The question here is which biaxial strain in the (010) plane gives Si2N2O (Cmc2_1) a minimum optical phonon frequency of 196 cm⁻¹, within 1 cm⁻¹. We calculate the minimum optical phonon frequency with PBEsol, using VASP. Only the settings -3, -2, -1 and 0 % are open to us for calculations.

The search starts at 0 %, where the result is 175 cm⁻¹.

I start at one end of the range, and the result falls short. This leaves settings on one side only. With -1 %, the value becomes 184 cm⁻¹.

A linear estimate from the last two points puts the target at about -2.3 %. The closest setting available is -2 %, and it yields 189 cm⁻¹.

A straight line through the last two runs reaches the target at about -3.4 %. The nearest available setting is -3 %, which gives 196 cm⁻¹.

This meets the target of 196 cm⁻¹ within the tolerance, and the search finishes after four runs.